For NiPt3Si4 (Pm), which biaxial strain in the (001) plane gives a density of 10.683 g/cm³, to within 0.020 g/cm³? Calculations with PET-OMat-S, run in UPET 0.3.1, will tell us. Calculations can only be run at the following settings: 0, +1, +2 and +3 %.

A first run at 0 % yields 10.793 g/cm³. Our value is too high. It is known that stretching a crystal usually lowers its density, so the search continues with +2 %. This gives 10.578 g/cm³. A straight line through the last two runs reaches the target at about +1.0 %. The nearest available setting is +1 %, which gives 10.685 g/cm³. This is within the tolerance, so the search stops here.